Calculations with MS2 in GPAW 26.7.0 were used to determine at which pressure the minimum direct gap of BN (zinc blende) comes to 9.86 eV, within 0.01 eV. Each structure entered these calculations after a prior relaxation with PBEsol. Runs are available at 0, 5, 10 and 20 GPa and at no other settings, which means the setting in question can only be one of these.

The first run, at 0 GPa, gives 9.81 eV. The first run sat at one end of the available settings, and its value came out too low. That left settings on one side only, so the search moved to 10 GPa, which gave 9.93 eV. Drawing a straight line through the two most recent points puts the target at roughly 4.2 GPa, and the run at 5 GPa, the nearest available setting, yields 9.87 eV. This satisfies the tolerance, and the search is complete.